### Screening of crystals of space group Fd-3m for a given bulk modulus

Candidates are taken from 10 crystals of space group Fd-3m and calculated one by one with UPET 0.3.1 at the PET-OMat-S level, until one has a bulk modulus within 6.00 GPa of 172.93 GPa. The table lists the volume per atom of every candidate, taken from earlier calculations.

```
candidate  volume per atom (Å³)
CsAlO2                     17.3
Mg2Re2O7                   11.8
CoCu                       11.3
KAlO2                      16.4
KOs2S6                     24.7
TiCrN2                      9.1
RbAlO2                     16.7
Co3O4                       9.6
CsOs2S6                    25.3
Rh                         15.0
```

The choice of the next candidate follows a trend seen in earlier results for crystals of space group Fd-3m: a larger volume per atom mostly comes with a lower bulk modulus. The first candidate is Co3O4. Its bulk modulus is 191.99 GPa. Since the value is above the target, CoCu is chosen for its larger volume per atom (11.3 Å³). Result: 169.10 GPa. This crystal fits the search, which ends after two runs.